To find which of 8 crystals that contain silicon reaches a minimum direct gap of 2.81 eV within 0.20 eV, candidates are calculated in turn with RPBE in SIESTA. The calculations start from structures that had previously been relaxed with r2SCAN.

The mean atomic mass is already known for each candidate and is listed in the following table.

| candidate | structure | mean atomic mass (u) |
|---|---|---|
| Si3N4 | P31c | 20.0 |
| SiGeO4 | C2 | 27.5 |
| SiGe5N8 | Pm | 35.9 |
| Cu2HgSiTe4 | I-42m | 108.3 |
| ZnCu2SiTe4 | I-42m | 91.4 |
| SiC | P3m1 | 20.0 |
| Si7SnC8 | P3m1 | 25.7 |
| CdCu2SiTe4 | I-42m | 97.2 |

Earlier results for crystals that contain silicon show that those with a higher mean atomic mass mostly have a smaller minimum direct gap. This trend guides the choice of the next candidate. The first candidate is Cu2HgSiTe4, and its minimum direct gap comes out as 0.25 eV. Since the last result is too low, SiGe5N8 is chosen next for its lower mean atomic mass of 35.9 u. The calculation gives 2.73 eV. The result falls within the tolerance, so this crystal is the one sought, found after two runs.